Search among crystals of four elements for a crystal with a specified formation energy

We searched 13 crystals of four elements for a crystal whose formation energy equals −2.5256 eV/atom to within 0.1000 eV/atom, calculating one candidate at a time with PBE in CP2K 2026.2.

Previously calculated values of the volume per atom for the candidates are summarised below.

| candidate | structure | volume per atom (Å³) |
|---|---|---|
| La2GaInO6 | R-3 | 13.50 |
| TiNbSi2Ge2 | C2 | 15.53 |
| AlBiAsP | P3m1 | 28.63 |
| LiTlSnAs2 | P-4m2 | 30.36 |
| Cd2PbSe2S | P-3m1 | 24.78 |
| Hf2ZnHgO6 | R32 | 12.55 |
| Ba2HfTiO6 | P4mm | 14.16 |
| ScCuSO | Pmm2 | 15.03 |
| TaNbMo2As4 | Pm | 17.30 |
| LaTiBi2O6 | P3m1 | 15.00 |
| La2Al3BiO9 | Cmmm | 11.10 |
| TaNb3As2P2 | Pmm2 | 16.95 |
| LaLuAl2O6 | Pm | 12.45 |

Candidates were selected using the trend found earlier for crystals of four elements: a larger volume per atom mostly came with a higher formation energy.

1. Starting with TaNb3As2P2, we obtained −0.8234 eV/atom.
2. The value was above the target. A crystal with a smaller volume per atom, La2Al3BiO9 at 11.10 Å³, was calculated next and yielded −2.7882 eV/atom.
3. A straight line through the last two results placed the target at a volume per atom of about 11.88 Å³. Of the remaining candidates, LaLuAl2O6 came closest (12.45 Å³) and gave −2.9947 eV/atom.
4. The rule of thumb failed for LaLuAl2O6, whose result lay further from the target. The volume per atom alone was therefore not decisive, and the search went on. As the last result was too low, the search moved to a larger volume per atom and took LaTiBi2O6 (15.00 Å³), giving −1.8349 eV/atom.
5. According to a linear estimate, the target corresponded to a volume per atom of about 13.48 Å³. The next candidate was La2GaInO6 (13.50 Å³), which gave −2.4858 eV/atom.

This matched the target of −2.5256 eV/atom within the tolerance, so this crystal was the one being looked for.